Among 13 crystals of space group Cm, we look for one with a volume per atom of 11.1 Å³ within 0.7 Å³. The volume per atom is calculated for one candidate at a time with LDA in SIESTA. The candidates and their known mean atomic masses are listed below.

```
candidate     mean atomic mass (u)
Al2Ga2InAs5                  68.28
Cs2Ge2Br3Cl3                 75.71
Sn4Se3S5                     72.67
ZrHfTe2Se2                  113.81
Ge7Sn                        78.39
InBSbN                       65.35
Al2In4Sb3P3                  80.95
AlGaIn4Sb6                  107.21
Al2Ga2InP5                   46.31
B4P3N                        18.77
Ga4InSb5                    100.25
Al2Ga2InSb5                  91.70
CoMoSe2S2                    62.82
```

The choice of candidates is guided by earlier results for crystals of space group Cm. In these, the volume per atom is mostly larger when the mean atomic mass is higher.

The search starts with Al2Ga2InAs5, which gives 23.6 Å³. Since the value is too high, B4P3N is taken next for its lower mean atomic mass of 18.77 u. The result is 10.0 Å³. This result is too low, so the next candidate should have a higher mean atomic mass. It is Al2Ga2InP5, with a mean atomic mass of 46.31 u, and gives 21.0 Å³. By the search rule and the results so far, the wanted crystal should have a mean atomic mass from 18.77 u to 46.31 u. Among the untried candidates, none has a mean atomic mass in this range. The search therefore ends here. The closest result is 10.0 Å³, obtained for B4P3N.